I looked for the strain along [110] under uniaxial stress at which BaTiO3 (cubic perovskite) has a density of 5.94 g/cm³, allowing 0.01 g/cm³ either way, using PET-OMat-S in UPET 0.3.1. As it stands, we can compute results at -3.6, -2.4, -1.2 and 0 % and at no other settings.

I began at 0 %, which gave 5.90 g/cm³.

With the result too low, I relied on the fact that stretching a crystal usually lowers its density. That points towards -1.2 %, which gave 5.94 g/cm³. The target is therefore reached at -1.2 %, where the value is 5.94 g/cm³. This required two runs.